The task: find the biaxial strain in the (0001) plane at which GaAlN2 (R3m) has a density of 4.40 g/cm³, give or take 0.01 g/cm³. Calculations with PBE, run in VASP, will answer it. You cannot pick any value you like here. Runs are possible at 0, +1, +2 and +3 %, and at no other settings.

Our first try is at 0 %, and it gives 4.62 g/cm³. So far the value is too high. Since stretching a crystal usually lowers its density, the next setting should lie on the side this points to, so we try +1 %. It gives 4.55 g/cm³. A straight line through the last two runs reaches the target at about +3.1 %. The nearest available setting is +3 %, which gives 4.40 g/cm³. This result is close enough to the target of 4.40 g/cm³, and the search stops here after three runs.